This section searches for the biaxial strain in the (100) plane that brings the minimum direct gap of ZrHfGe2O8 (I-4) to 3.940 eV, within 0.006 eV. All runs use PBE in GPAW. For this question, the available settings are -1, 0, +1 and +2 %, and we cannot compute any values in between.

The search starts at 0 %, where the result is 3.950 eV. Because the result is too high and one run gives no direction, we add a run at -1 %, which yields 3.973 eV. The last step goes in the wrong direction, so we try +1 %, on the other side. This gives 3.922 eV. Settings 0 % and +1 % sit next to each other, and their results enclose 3.940 eV. Neither one is close enough, so the search ends without a match. The nearest result comes from 0 % (3.950 eV). Interpolating linearly between them gives about +0.4 %.